This section shows how to search a set of 14 crystals of two elements for a minimum direct gap of 1.69 eV, within 0.20 eV. The minimum direct gap of each candidate is calculated in turn with HSE06@PBE in GPAW. Before these calculations were made, the structures were relaxed with LDA. The table below gives the mean atomic mass of each candidate, which is known in advance.

| candidate | mean atomic mass (u) |
|---|---|
| HfO2 (Pca2_1) | 70.2 |
| MoO3 (Pna2_1) | 36.0 |
| RuSi (P2_13) | 64.6 |
| Ta2O5 (Pmm2) | 63.1 |
| GeO2 (P3_221) | 34.9 |
| SrO (P6_3/mmc) | 51.8 |
| ZrO2 (Pbca) | 41.1 |
| Ga2O3 (Cc) | 37.5 |
| SnO2 (P6_222) | 50.2 |
| ZrO2 (fluorite) | 41.1 |
| HfS2 (P4_2/nmc) | 80.9 |
| CdSe (zinc blende) | 95.7 |
| Si3N4 (P31c) | 20.0 |
| MgO (rock salt) | 20.2 |

Within crystals of two elements, earlier results show that the minimum direct gap is mostly smaller when the mean atomic mass is higher. This observation guides the choice that follows. The first candidate is ZrO2 (Pbca), with a calculated minimum direct gap of 5.58 eV. We are above the target, so we look for a higher mean atomic mass. The choice falls on HfS2, with 80.9 u, which gives 1.62 eV. This crystal therefore meets the target of 1.69 eV, and the search is complete. It took two runs.